### Adjusting pressure to set the band gap of TiWO5 (I4mm)

For TiWO5 (I4mm), the pressure giving a band gap of 2.123 eV, within 0.010 eV, was sought. The runs used HSE06 in the unnamed code. The crystal structures had been relaxed with PBE before these calculations. Runs were available for 0, 3, 6, 9 and 12 GPa, and only for these.

The first run, at 0 GPa, gave 1.993 eV.
The value from the first run was too low. That run had used an extreme setting, so all remaining settings lay on one side of it, and 6 GPa came next, giving 2.120 eV.
This lay close enough to 2.123 eV, and the search was ended after two runs.